At which biaxial strain in the (0001) plane does the density of GaSe (P-6m2) come to 5.15 g/cm³, within 0.01 g/cm³? Calculations with r2SCAN+D3(BJ) in GPAW 26.7.0 answer this. The data set covers -2.25, -1.5, -0.75 and 0 % and no intermediate settings.

Starting at -2.25 % gives a value of 5.21 g/cm³. The value so far is too high. Since stretching a crystal usually lowers its density, the next run uses -0.75 %, which gives 5.10 g/cm³.

The last two runs, joined by a straight line, point to about -1.43 %. The nearest setting available is -1.5 %, and it gives 5.15 g/cm³. With the target of 5.15 g/cm³ met within the tolerance, the search ends.